**Searching films with (11-20) faces that contain arsenic for a target electron affinity**

The goal is an electron affinity of 3.891 eV, within 0.050 eV, among 14 films with (11-20) faces that contain arsenic. Each candidate is calculated in turn, using PBE in CP2K 2026.2. Structural relaxation was done separately, with PBEsol.

For each candidate, the band gap from earlier calculations is as follows.

```
candidate            crystal structure   film  band gap (eV)
Ga2AsN(11-20)                      R3m  7.2 Å           0.53
Al3As2P(11-20)                    P3m1  5.9 Å           0.28
AlInAsP(11-20)                     R3m  6.1 Å           0.54
Al2GaAs3(11-20)                   P3m1  4.0 Å           1.78
Ga2SbAs(11-20)                     R3m  8.3 Å           0.77
Al3Ga2Sb2As3(11-20)                R3m  4.2 Å           1.53
In3As2N(11-20)                    P3m1  6.0 Å           0.39
SrAs2O6(11-20)                   P-31m  9.8 Å           2.55
Mg2AsI(11-20)                     P3m1  8.2 Å           1.24
AlIn2SbAs2(11-20)                 P3m1  4.3 Å           1.54
Al4GaSbAs4(11-20)                  R3m  4.1 Å           1.73
In3SbAsP(11-20)                   P3m1  8.7 Å           0.92
In3AsP2(11-20)                    P3m1  8.4 Å           1.17
B3BiSbAs(11-20)                   P3m1  3.7 Å           0.98
```

Earlier results for films with (11-20) faces that contain arsenic show that those with a larger band gap mostly have a smaller electron affinity. This guides the choice of candidates. Starting from AlInAsP(11-20), the calculated electron affinity is 4.888 eV. Above target, so we choose a larger band gap. Al4GaSbAs4(11-20) (1.73 eV) gives 3.588 eV. A straight line through the last two results puts the target at a band gap of about 1.45 eV. Of the candidates left, Al3Ga2Sb2As3(11-20) comes nearest with 1.53 eV, and it gives 3.716 eV. The linear estimate from the last two results is a band gap of about 1.26 eV. Mg2AsI(11-20), with 1.24 eV, is nearest among those left and gives 3.643 eV. Against expectation, Mg2AsI(11-20) took the value away from the target. Clearly more than band gap matters here, and the search goes on. Since the result falls short, the next pick has a smaller band gap: In3SbAsP(11-20) at 0.92 eV, yielding 3.940 eV. Here the search ends, since this is the crystal that was looked for.